Screening crystals that contain tantalum for a given formation energy

Which of 8 crystals that contain tantalum has a formation energy of -2.721 eV/atom, within 0.100 eV/atom? To answer this, the formation energy is computed with LDA, using VASP, for one candidate at a time.

The mean atomic mass of each candidate is already known and is listed in the table below.

| candidate | structure | mean atomic mass (u) |
|---|---|---|
| TaRuCN | P4/mmm | 77.0 |
| TaPbO3 | cubic perovskite | 87.2 |
| TaNbCN | R3m | 75.0 |
| Na2Li2Ta3NbO12 | R3 | 44.4 |
| Ta3Sn | Pm-3n | 165.4 |
| Ta2NbRuO8 | Cmm2 | 57.0 |
| MgTaPt2 | P4/mmm | 148.9 |
| TaCo2Rh | P4/mmm | 100.4 |

Earlier results for crystals that contain tantalum show that those with a higher mean atomic mass mostly have a higher formation energy. This guides the choice of candidates. The search begins with TaRuCN, and the calculation gives -0.204 eV/atom. The value exceeds the target. The next choice is Na2Li2Ta3NbO12, which has a lower mean atomic mass of 44.4 u, and the calculation gives -2.985 eV/atom. A straight line fitted to the previous two results reaches the target at a mean atomic mass of about 47.5 u. Of those not yet calculated, Ta2NbRuO8 (57.0 u) comes nearest and yields -2.727 eV/atom. Since this result is within the tolerance of the target value, the search among the candidates is complete.